Using VASP 6.6.1 with r2SCAN, we calculate the Young's modulus of 8 crystals of space group P3m1 that contain germanium one at a time until one comes within 4 GPa of 151 GPa.

The table below summarizes what earlier calculations give for the volume per atom of each candidate.

```
candidate	volume per atom (Å³)
K2GeSnSb2	34.5
SiGe	21.4
SrAlGeH	19.4
Si3Ge	20.7
MgGeN2	11.9
Si2Ge	20.9
Si5Ge	20.5
Ge3TeSeS	24.1
```

The choice is guided by earlier results for crystals of space group P3m1 that contain germanium: those whose volume per atom is larger mostly have a Young's modulus that is lower.

First up is Si3Ge, which gives 160 GPa. Too high, so a larger volume per atom is called for. The next choice is SiGe, at 21.4 Å³, and it yields 150 GPa. This crystal fits the target of 151 GPa, which ends the search.